Finding the share of Ga replaced by B that gives GaAs (zinc blende) a set mean nearest-neighbour distance

Task: find the share of Ga replaced by B at which the mean nearest-neighbour distance of GaAs (zinc blende) reaches 2.065 Å within 0.020 Å, using LDA calculations in GPAW. Runs are possible only at 0, 25, 50, 75 and 100 %.

A first run at 75 % yields 2.134 Å.

Too high, and one run shows no direction, so a second run follows at 100 %: 2.051 Å.

100 % meets the target with 2.051 Å. Total: two runs.